This search covers 12 crystals that contain gallium. It looks for a band gap of 0.627 eV, within 0.090 eV. Each run is an RPBE calculation in SIESTA for a single candidate. Each crystal structure was first relaxed with PBEsol. The present values were calculated afterwards. The following table gives each candidate with its mean atomic mass, known beforehand.

```
candidate     structure  mean atomic mass (u)
Ga2CdTe4            I-4                108.89
GaNi2As          Pmc2_1                 65.51
LiGaTe2             R3m                 82.97
Al4Ga4Sb3As5         Pm                 70.42
Zn3GaInO6           R3m                 43.33
Ga2SbP3           I-4m2                 59.02
Ga6Sb3As2P           Pm                 80.37
VGaPb2O6           Pmm2                 63.11
GaInSb2            Pmmn                107.02
Al2GaN3          Cmc2_1                 27.62
MgGaInO4            R3m                 38.98
GaInN2             P3m1                 53.14
```

The choice of candidates relies on earlier results for crystals that contain gallium. There, the band gap mostly falls as the mean atomic mass rises. Those with a higher mean atomic mass mostly have a smaller band gap. Run 1: Ga6Sb3As2P. Result: 0.000 eV. Too low. The next pick is GaNi2As, whose mean atomic mass is lower, at 65.51 u. It gives 0.000 eV. The last result is too low. A crystal with a lower mean atomic mass is next. This is Zn3GaInO6, with a mean atomic mass of 43.33 u. It gives 1.379 eV. A straight line through the last two results puts the target at a mean atomic mass of about 55.43 u. Among those left, GaInN2 comes nearest, at 53.14 u. It gives 0.499 eV. After four runs, the search is closed without a result. By the guiding rule and the values obtained, the wanted crystal should have a mean atomic mass between 43.33 u and 53.14 u. No remaining candidate has a mean atomic mass in that range. The nearest value came from GaInN2, at 0.499 eV.